The aim is to find the strain along [010] under uniaxial stress at which the transverse strain of ZrTiO4 (Cm) reaches 0.23 %, to within 0.04 %. The transverse strain is calculated with PET-OMAD-S in UPET 0.3.1. Calculations are available only at the following settings: -1.6, -0.8, +0.8 and +1.6 %.

A first calculation at +0.8 % gives -0.22 %. The next run uses -1.6 % and gives 0.44 %. This choice follows from the value so far being too low, since a crystal that is stretched in one direction usually shrinks across it.

On a straight line through the two latest runs, the target falls at about -0.84 %. At -0.8 %, the nearest setting, the value is 0.22 %. The result agrees with the target of 0.23 % within the tolerance, so the search stops here.